To find a maximum zone-centre phonon frequency without LO shift of 396.45 cm⁻¹ within 30.00 cm⁻¹ among 16 crystals that contain tantalum, candidates are calculated one at a time with SevenNet-l3i5 in SevenNet.

Values of mean nearest-neighbour distance for all candidates, taken from earlier calculations, are as follows.

| candidate | structure | mean nearest-neighbour distance (Å) |
|---|---|---|
| Ta3SbSe10 | Pmm2 | 2.557 |
| TiTa2Mo2C5 | I4/mmm | 2.163 |
| TaAlN2O | C2/m | 1.919 |
| TaNbO4 | P2_1/c | 2.032 |
| Ta3Nb3AlPt | R3 | 2.669 |
| Rb3Ta2NbO9 | P-3m1 | 2.205 |
| TiTaSnC | P3m1 | 2.347 |
| YTaS4 | C2/c | 2.435 |
| TiTaNbC3 | I4mm | 2.203 |
| Na6TaNbO16 | C2 | 1.776 |
| CaTaO3 | cubic perovskite | 2.179 |
| Ta6InSn | Pm-3 | 2.732 |
| TaNb3O8 | P2/m | 1.991 |
| TiTaSi2Ge2 | F222 | 2.606 |
| Ta2NbAs2P | Pm | 2.556 |
| Ta3VO10 | Pm | 1.868 |

Among crystals that contain tantalum, a larger mean nearest-neighbour distance has mostly gone with a lower maximum zone-centre phonon frequency without LO shift in earlier results. The choice is guided by this. The search begins with Ta2NbAs2P, with a maximum zone-centre phonon frequency without LO shift of 316.76 cm⁻¹. Being too low, the result calls for a smaller mean nearest-neighbour distance. YTaS4, with 2.435 Å, gives 413.08 cm⁻¹. This result is within tolerance of the target, so this is the crystal sought.